Searching crystals of space group Fm-3m that contain chlorine for a target minimum direct gap

Among 11 crystals of space group Fm-3m that contain chlorine, we seek one with a minimum direct gap of 3.1 eV within 0.1 eV. The calculations use G0W0@PBE as implemented in VASP, one candidate at a time. The crystal structures were relaxed beforehand with r2SCAN. For guidance, the known mean atomic mass of each candidate appears below.

| candidate | mean atomic mass (u) |
|---|---|
| Cs2PbCl6 | 76.19 |
| Cs2SnCl6 | 66.36 |
| Cs2PtCl6 | 74.84 |
| Rb2SnCl6 | 55.82 |
| Rb2TiCl6 | 47.94 |
| Rb2PbCl6 | 65.65 |
| Cs2TiCl6 | 58.49 |
| K2NaAsCl6 | 38.88 |
| Cs2TeCl6 | 67.35 |
| Cs2ZrCl6 | 63.30 |
| Cs2LiYCl6 | 57.44 |

In earlier results for crystals of space group Fm-3m that contain chlorine, a higher mean atomic mass usually accompanies a smaller minimum direct gap. Candidates are chosen with this in mind.

1. We start with Cs2ZrCl6, which gives 6.4 eV.
2. The value lies above the target, so we move to a higher mean atomic mass. Cs2PbCl6 has 76.19 u and gives 3.1 eV.

The target, 3.1 eV, is thus met by this crystal. In total the search took two runs.